Task: tune the share of S replaced by Cl until HfS2 (CdI2 type) has a lattice parameter a of 3.563 Å, within 0.005 Å. All runs are PBE+D3(BJ) in the unnamed plane-wave code. The available settings are limited to 0, 5.56, 12.5 and 25 %, and the answer must be sought among these.

Run 1 at 25 % gives 3.553 Å. Since the first run already used an extreme setting and its value was too low, the search can only move one way. 12.5 % is next and gives 3.579 Å. So the available settings skip over the target: 12.5 % and 25 % are adjacent, their results straddle 3.563 Å, and both are outside the tolerance. Closest is 25 % at 3.553 Å. Linear interpolation between them suggests about 20.2 %.